### Tuning the volume per atom of ZrHfTi2W8 (P3m1) by biaxial strain in the (0001) plane

Target: a volume per atom of 18.264 Å³ for ZrHfTi2W8 (P3m1), within 0.050 Å³. Calculations with PBE in the unnamed code search over biaxial strain in the (0001) plane. Runs can be made at -2.4, -1.2, 0, +1.2 and +2.4 % and at no other settings.

At 0 %, the result is 18.008 Å³.
The value so far is too low. Since stretching a crystal usually gives it more volume, the next run uses +1.2 %, which gives 18.250 Å³.
That is close enough to 18.264 Å³, within tolerance, so no further run is made.